## Reaching a target volume per atom in TiTe2 (R3m) by varying the share of Te replaced by S

Goal: a volume per atom of 25.11 Å³ for TiTe2 (R3m), within 0.40 Å³, by choosing the share of Te replaced by S. Method: r2SCAN+D3(BJ), run in the unnamed code. Only the settings 0, 33.3, 50, 83.3 and 100 % are open to us.

At 50 %, the first run yields 23.84 Å³.

We are below the target. To learn the direction, a second run is needed. At 100 % it gives 19.14 Å³.

A straight line through the last two runs reaches the target at about 36 %. The nearest available setting is 33.3 %. It gives 25.19 Å³.

The target was 25.11 Å³. This result lies within the tolerance, so we stop after three runs.